# Search among crystals that contain oxygen for a crystal with a set refractive index at 589 nm with excitons

It is to be found which of 9 crystals that contain oxygen reaches a refractive index at 589 nm with excitons of 2.005 to within 0.030. For this, HSE06+BSE calculations in VASP 6.6.1 are run on one candidate at a time. Prior to these calculations, all structures were relaxed with r2SCAN. The mean atomic mass of each candidate is already known and is listed below.

```
candidate,mean atomic mass (u)
Ba3ZrSn2O9 (P-3m1),58.98
Sr6HfO8 (Fm-3m),55.48
ZrHfO4 (P-4m2),55.62
Sc2GeSnO7 (Cm),35.75
ZnGeO3 (R-3),37.20
ScNbO4 (P2/c),33.64
LiBO2 (I-42d),12.44
Lu2O3 (C2/m),79.59
MgSO4 (Cmcm),20.06
```

In choosing candidates, use is made of earlier results for crystals that contain oxygen, in which a higher refractive index at 589 nm with excitons was mostly found where the mean atomic mass was higher.

A first calculation was made for Lu2O3, giving 2.109. The last result lies above the target, which points to a crystal with a lower mean atomic mass. Ba3ZrSn2O9, at 58.98 u, produces 2.162. With Ba3ZrSn2O9, the result moved in the wrong direction, contrary to the rule of thumb. The mean atomic mass alone is evidently not decisive, and the search was carried on. Since the result was too high, ZnGeO3 was chosen next for its lower mean atomic mass of 37.20 u. A value of 1.992 was obtained. A value of 1.992, obtained for ZnGeO3, meets the target of 2.005, so no further candidates were calculated after three runs.